# Finding the biaxial strain in the plane normal to [001] that gives ZrSe2 (CdI2 type) a target pressure

For ZrSe2 (CdI2 type), we look for the biaxial strain in the plane normal to [001] giving a pressure of 2.2 GPa, accepting results within 0.3 GPa. The calculations use PBEsol in the unnamed plane-wave code. Runs are possible at -2.5, +2.27, +2.49 and +4.26 % and at no other setting.

At +2.49 %, the initial run yields -2.1 GPa. Because stretching a crystal lowers the pressure in it and the current value is too low, the workflow selects -2.5 % as the next setting. It returns 2.3 GPa. That is within the tolerance of the target value, and no further runs are needed.